The task: find the biaxial strain in the (0001) plane at which CdHgSeS (P3m1) has a mean nearest-neighbour distance of 2.5851 Å, to within 0.0010 Å. Each run is an r2SCAN calculation in VASP. Keep in mind that runs can be done at -2.4, -1.6, -0.8 and 0 % and nowhere in between.

The search begins at 0 %, which gives 2.5928 Å. So far the result is too high. We know that stretching a crystal usually moves its atoms apart, so we move to -1.6 % and get 2.5766 Å.

Draw a straight line through the last two results: it hits the target near -0.76 %. The nearest setting we can use is -0.8 %, and it gives 2.5847 Å. That is close enough to the target of 2.5851 Å, and we are done after three runs.